Exercise: which of 8 films with (100) faces has an ionisation energy of 4.07 eV, within 0.07 eV? The ionisation energy is calculated one candidate at a time with PBEsol in VASP. Values of band gap for the candidates, known from earlier calculations, are given in the table.

```
candidate      crystal structure    film  band gap (eV)
Cs2NF(100)                  Imm2   7.4 Å            0.7
GaIn2As3(100)               Imm2   8.4 Å            0.9
YAgTe2(100)              P-42_1m  13.8 Å            0.8
Ga2InSb3(100)              I-4m2   8.8 Å            0.5
KCdSb(100)                P4/nmm   9.6 Å            0.4
Al5As3P2(100)              I-4m2   4.0 Å            1.9
Sn4PbSe5(100)             I4/mmm   8.5 Å            0.6
ScGaO3(100)                 C2/m  18.8 Å            3.5
```

The choice is guided by a trend seen in earlier results for films with (100) faces: a larger band gap mostly comes with a higher ionisation energy.

We begin with GaIn2As3(100) and obtain 4.93 eV.

This result is too high. A crystal with a smaller band gap is tried next. That is KCdSb(100), with a band gap of 0.4 eV. It gives 3.21 eV.

Drawing a straight line through the last two points gives a target band gap of about 0.7 eV. The candidate closest to this is Cs2NF(100), with 0.7 eV. It yields 4.04 eV.

The result meets the target of 4.07 eV, so this is the crystal that was looked for.